Pressure and the density of CuI (zinc blende)

At which pressure does the density of CuI (zinc blende) reach 5.5 g/cm³, within 0.1 g/cm³? Calculations with r2SCAN in the unnamed code answer this question. Only the following settings are available for the runs: -2, -1, 0, 7, 30, 50, 75 and 100 GPa.

The first run, at 0 GPa, gives 5.8 g/cm³. So far the value is too high. Since pressure raises the density, the next setting lies on the side that corrects this, and -1 GPa gives 5.7 g/cm³.

The last two runs, joined by a straight line, point to about -3.0 GPa. Taking the nearest setting, -2 GPa, gives 5.5 g/cm³. Since the result falls within the tolerance of the target, the search ends.